Among 13 crystals of three elements we look for a crystal whose volume per atom is 16.615 Å³ to within 0.500 Å³. Each candidate is calculated separately with rev-vdW-DF2, using CP2K.

The mean atomic mass of each candidate is already known and listed below.

```
candidate        mean atomic mass (u)
ZnSnAs2 (I-42d)                  83.5
Sr2BrN (R-3m)                    67.3
Zr2TiN3 (P-3m1)                  45.4
WMo3Se8 (P-6m2)                  92.0
Li2GaIr (F-43m)                  69.0
AlCu2Ag (P-6m2)                  65.5
Zr2HfN3 (P-3m1)                  67.2
CsBiF4 (R-3m)                    69.6
SiGeO4 (Cmmm)                    27.5
HfSiC2 (P-6m2)                   57.6
ZrHfS4 (P2/m)                    66.3
PtSnS4 (C2/m)                    73.7
Al4As3P (P-43m)                  45.5
```

The choice is guided by a trend seen in earlier results for crystals of three elements: where the mean atomic mass is higher, the volume per atom is mostly larger. For WMo3Se8, chosen first, the result is 20.914 Å³. The value is too high. Moving to a lower mean atomic mass, we calculate PtSnS4, whose mean atomic mass is 73.7 u, and obtain 21.264 Å³. With PtSnS4, the value went in the wrong direction. The mean atomic mass evidently does not decide the result on its own, and the search goes on. A candidate with a lower mean atomic mass should bring the value down. The next one is HfSiC2, whose mean atomic mass is 57.6 u, and it gives 12.958 Å³. A straight line through the last two results puts the target at a mean atomic mass of about 64.7 u. Of the remaining candidates, AlCu2Ag comes nearest (65.5 u) and gives 16.540 Å³. Since this value is within the tolerance of the target, the crystal is the one sought, found after four runs.